## Finding the strain along [001] under uniaxial stress for a target maximum zone-centre phonon frequency without LO shift in ZrH2 (I4/mmm)

Target: a maximum zone-centre phonon frequency without LO shift of 1314.68 cm⁻¹ ± 0.80 cm⁻¹ for ZrH2 (I4/mmm), by adjusting the strain along [001] under uniaxial stress. Calculations: PBEsol, the unnamed code. Only the settings -3.6, -2.4, -1.2 and 0 % are available for runs.

Starting at 0 %, the result is 1303.97 cm⁻¹. Since the first run already sat at the end of the range and fell short of the target, only settings on one side are left. Next is -1.2 %: 1309.17 cm⁻¹. From a linear estimate the target lies at about -2.5 %. Running at the nearest setting, -2.4 %, yields 1314.77 cm⁻¹. This is within the tolerance, so the search ends.